The question is which of 14 crystals that contain tungsten has a formation energy of -0.99 eV/atom, to within 0.03 eV/atom. Candidates are calculated one after the other with PBE+D3(BJ) in GPAW 26.7.0.

Previous calculations have determined the volume per atom of all candidates. The table gives these results.

\begin{tabular}{lrr}
\hline
candidate & structure & volume per atom (Å³) \\
\hline
ReW3Te6Se2 & Pm & 23.709 \\
W3SnSe5S3 & P3m1 & 19.994 \\
W4SeS7 & Cm & 17.703 \\
WMoTeSe3 & Pmc2\_1 & 20.890 \\
VWMo2S8 & Pmm2 & 17.006 \\
ReWSe4 & P-6m2 & 19.477 \\
W2Mo2Te3Se4S & Pm & 21.034 \\
W3MoSe8 & Pmm2 & 19.774 \\
W3MoSe12 & P4 & 27.573 \\
NbWMoS6 & Cm & 17.474 \\
TaW3Te4Se4 & Pmm2 & 22.436 \\
TaW2MoSe8 & P-6m2 & 20.128 \\
WTeS & P6\_3mc & 20.305 \\
WMo3Se5S3 & Pm & 18.848 \\
\hline
\end{tabular}

Earlier results for crystals that contain tungsten show that a larger volume per atom mostly goes with a higher formation energy. This trend guides the choice of candidates. The search starts with WTeS, which gives -0.47 eV/atom. This result is too high. A crystal with a smaller volume per atom is taken next. This is VWMo2S8, with a volume per atom of 17.006 Å³, and it gives -0.99 eV/atom. It meets the target of -0.99 eV/atom within the tolerance. The search ends after two runs.